For TaSnSeS3 (single layer), I look for the biaxial strain in its plane at which the film height comes to 2.90 Å, within 0.01 Å, using PW91 in VASP 6.6.1. Keep in mind that the setup allows 0, +1, +2 and +4 % and nothing else.

At +2 %, the first run comes out at 2.93 Å. Too high so far, and one point does not show which way to move. A second run at 0 % gives 2.98 Å. A straight line through the last two results points to about +3.2 %. I run +4 %, the closest setting available, and it gives 2.90 Å. This lies within the tolerance, so I stop the search.